Searching among sheets that contain oxygen for a given energy above the bulk

Our task is to find, among 16 sheets that contain oxygen, a crystal whose energy above the bulk is 0.711 J/m², within 0.020 J/m². Each candidate is calculated in turn with SevenNet-l3i5+D3(BJ), using SevenNet 0.13.0. Below is the mean nearest-neighbour distance of each candidate, taken from earlier calculations.

```
candidate          form  mean nearest-neighbour distance (Å)
AsPO4          2 layers                               1.5947
SnPb3O4    single layer                               2.2234
PtO2           4 layers                               2.0513
AgSO3F         2 layers                               1.6150
ZnSn5O6    single layer                               2.1537
Sb2Te2O        2 layers                               2.5183
VOF            2 layers                               2.0072
MgSn3O4    single layer                               2.1168
ZnI2O6     single layer                               1.8439
YIO        single layer                               2.6218
Tl2O       single layer                               2.5694
SnO2           3 layers                               2.1183
ScGaO3         4 layers                               1.9159
CeZrS2O2   single layer                               2.3581
LaIO           2 layers                               2.7487
V2WMoO10   single layer                               1.7475
```

We let earlier results for sheets that contain oxygen guide the choice. In those, a larger mean nearest-neighbour distance mostly came with a lower energy above the bulk.

The search opens with ScGaO3. Its energy above the bulk is 0.885 J/m².

Since we are above the target, we choose a crystal with a larger mean nearest-neighbour distance. SnPb3O4, at 2.2234 Å, gives 0.426 J/m².

A straight line through the last two results puts the target at a mean nearest-neighbour distance of about 2.0325 Å. Among the crystals left, PtO2 comes nearest, with 2.0513 Å, and it gives 0.713 J/m².

That is close enough to the target of 0.711 J/m², so this crystal is our answer.